The search covers 12 crystals that contain oxygen. Sought: a mean nearest-neighbour distance of 1.6469 Å within 0.0200 Å, calculated with PET-MAD-S 1.6 in UPET, one candidate per run. The table gives the known mean atomic mass of each candidate.

```
candidate,structure,mean atomic mass (u)
Lu2O3,R-3c,80
InWO4,Cmmm,60
ZrTiO4,Pmmm,34
TiWO4,P2_1/c,49
TiWO4,Pmn2_1,49
TaWO3,Cm,83
SiGeO4,Cc,27
LiGePO4,I-4,25
Ca2NbSnO6,I4/m,39
ReMoO6,P6/mmm,47
W2MoS8O,Cmmm,61
Nb3WO8,Immm,49
```

Among crystals that contain oxygen, those with a higher mean atomic mass have mostly had a larger mean nearest-neighbour distance in earlier results. The choice follows this trend. First candidate: InWO4, with a mean nearest-neighbour distance of 1.9760 Å. The result is too high. The next candidate is SiGeO4, with a lower mean atomic mass of 27 u. It gives 1.6350 Å. This crystal meets the target within tolerance, found after two runs. End of search.